To find where the band gap of SrCaTi2O6 (I-42m) equals 2.238 eV within 0.010 eV, we vary the biaxial strain in the (001) plane and calculate each setting with optB88-vdW in CP2K. We compute this quantity only at -4.5, -3, -1.5 and 0 %.

The first run, at 0 %, gives 2.140 eV. Because the first run sits at an extreme setting and its value falls short of the target, every remaining candidate lies on one side. The next run uses −1.5 % and yields 2.234 eV. This result lies within the tolerance, and the search ends.